Among crystals that contain caesium, a crystal with the wanted volume per atom

Out of 12 crystals that contain caesium, we want the one with a volume per atom of 50.16 Å³ within 1.00 Å³. The volume per atom comes from r2SCAN calculations in VASP 6.6.1, done candidate by candidate.

We have the mean atomic mass for all candidates in hand. Here it is.

```
candidate	structure	mean atomic mass (u)
Cs2Pb2Br5Cl	I4/mmm	112
CsRbAg2F6	I422	55
CsI3	Pnma	128
CsLiAu2Cl6	I-4m2	75
CsCu2Br3	Cmcm	83
CsBaI3	Pnma	130
CsSb	P6_3/mmc	127
Cs2Rb2Br2O	I4/mmm	88
CsCl	CsCl type	84
CsReO4	I4_1/amd	64
Cs2RbBiH6	Fm-3m	57
CsIrS2	R-3m	97
```

A useful guide for crystals that contain caesium: in earlier results, a higher mean atomic mass mostly came with a larger volume per atom. We choose candidates with this in mind.

Our first calculation is for Cs2Rb2Br2O: 41.09 Å³.

To bring the value up we choose a higher mean atomic mass: CsIrS2 has 97 u and gives 25.90 Å³.

The result for CsIrS2 moved away from the target, against the rule of thumb, so the mean atomic mass is not all that counts. We carry on with the search. Since we fell short, we look for a higher mean atomic mass. CsBaI3, at 130 u, gives 50.79 Å³.

The result lies within the tolerance, so this crystal is the one we wanted.